**AlBN2 (R3m): choosing the biaxial strain in the (0001) plane to obtain a given elastic constant C11**

The question is at which biaxial strain in the (0001) plane the elastic constant C11 of AlBN2 (R3m) reaches 360 GPa, to within 7 GPa. Calculations with Quantum ESPRESSO at the PBEsol level are used to answer it. Calculations are, however, available only at -1.6, -0.8, 0, +0.8 and +1.6 %, so the answer must be drawn from these settings alone.

The calculation at 0 % returns 433 GPa.

This is too high, and a single run does not show in which direction to proceed, so a second run is made at +1.6 %. It gives 363 GPa. The target of 360 GPa is thereby met to within the tolerance, and the search stops here.